Calculations with WC in GPAW are used to find the biaxial strain in the (100) plane at which the density of Mg2ZnCdO4 (P4/mmm) equals 5.70 g/cm³ within 0.01 g/cm³. The choice is limited to -1.5, -1, -0.5 and 0 %, since calculations are possible at these settings and at no others.

A first run at 0 % yields 5.67 g/cm³. It is known that stretching a crystal usually lowers its density. Because the current value is too low, the next run used -1 % and obtained 5.73 g/cm³. A linear estimate puts the target at roughly -0.50 %, so the next run is at -0.5 %, the closest setting. It gives 5.70 g/cm³. This is within the tolerance. The search is complete after three runs.